Out of 11 crystals that contain sulfur, we look for a crystal whose maximum zone-centre phonon frequency without LO shift comes to 369 cm⁻¹, allowing 20 cm⁻¹. Its maximum zone-centre phonon frequency without LO shift is computed candidate by candidate with SevenNet-0 in SevenNet. The mean atomic mass is already known for every candidate, and the table below lists it.

| candidate | structure | mean atomic mass (u) |
|---|---|---|
| Ag2HgGeSe2S2 | Fmm2 | 88.9 |
| Cd3HgSeS3 | P3m1 | 89.1 |
| Sb4S5O5 | P-1 | 52.0 |
| Mg2Zn2SeS3 | P3m1 | 44.3 |
| Li6Hf2S7 | C2/c | 41.5 |
| Nb4S5O5 | P-1 | 43.7 |
| CdSn4Te4S | R3m | 113.0 |
| Y4NbBi2SbS14 | C2/m | 65.3 |
| InAuS | Cmme | 114.6 |
| Mg2Zn3Se2S3 | R3m | 49.9 |
| Mg4Te2SeS | C2/m | 57.9 |

Among crystals that contain sulfur, a higher mean atomic mass has mostly gone together with a lower maximum zone-centre phonon frequency without LO shift in earlier results, and the search uses this to decide which candidate to try.

Our first calculation is for Mg2Zn2SeS3, and it returns a maximum zone-centre phonon frequency without LO shift of 338 cm⁻¹. The result falls short of the target. We therefore choose Li6Hf2S7, with its lower mean atomic mass of 41.5 u, and the calculation gives 364 cm⁻¹. This is within the tolerance around the target of 369 cm⁻¹, so the crystal sought has been found.